The minimum direct gap of crystals that contain aluminium: a search for a target value

Calculations with revPBE in FLEUR MaX-R8.1 are used to identify which of 9 crystals that contain aluminium reaches a minimum direct gap of 4.0 eV, within 0.1 eV, by taking the candidates one at a time. The structures used here were not relaxed with the same method but had been relaxed beforehand with PBE.

The mean atomic mass is already known for every candidate, and the table below lists it.

| candidate | mean atomic mass (u) |
|---|---|
| Al2GaInSb4 (P-4m2) | 90.69 |
| AlN (wurtzite) | 20.49 |
| La2YAlO6 (P3m1) | 48.97 |
| TaAlPb2O6 (P4/mmm) | 71.83 |
| AlGa4N5 (I-4m2) | 37.59 |
| Al4SbAsP2 (P-42m) | 45.82 |
| Sc2AlN3 (Immm) | 26.49 |
| GaAlP2 (R3m) | 39.66 |
| Al3As2P (P3m1) | 43.63 |

The choice of candidates is guided by what earlier results show for crystals that contain aluminium, namely that those with a higher mean atomic mass mostly have a smaller minimum direct gap.

1. We start with La2YAlO6, for which the calculation gives 3.0 eV.
2. Since the value lies below the target, we turn to a crystal with a lower mean atomic mass, namely Sc2AlN3 with 26.49 u, and obtain 1.7 eV.
3. The result for Sc2AlN3 moved away from the target, against the rule of thumb, so the mean atomic mass is clearly not all that counts. The search continues nonetheless. Because the last value is too low, the next candidate should have a lower mean atomic mass. AlN, at 20.49 u, is chosen and yields 4.0 eV.

AlN meets the target with 4.0 eV, after three runs in all.